Here we have 11 sheets that contain oxygen, and we want the one whose electron affinity is 7.1 eV, give or take 0.2 eV. The electron affinity of each candidate gets calculated with rev-vdW-DF2 in VASP, one after the other.

Earlier calculations have the band gap for all the candidates, listed below.

```
candidate                   form  band gap (eV)
PbC2O4              single layer            3.0
GeSiO3                  2 layers            3.2
CdH2O2                  4 layers            1.7
NiO2                single layer            1.3
WO2        turned 180°, O over O            1.3
Sb2S2O              single layer            1.8
Pb3SO6                  2 layers            2.9
ScHO2               single layer            3.8
PbHClO                  2 layers            2.9
AsPO4                   2 layers            4.0
NiPtO4              single layer            0.6
```

Going by earlier results for sheets that contain oxygen, those whose band gap is larger mostly have an electron affinity that is smaller. That steers the next pick.

The first candidate is AsPO4, and it gives 4.9 eV.

Below the target. Next is Pb3SO6, whose band gap is smaller at 2.9 eV, giving 3.8 eV.

So Pb3SO6 is a step the wrong way, which tells us there's more to this than the band gap. Since the result is too low, NiO2 is chosen next for its smaller band gap of 1.3 eV. It yields 7.2 eV.

This is the crystal that meets 7.1 eV, and we stop.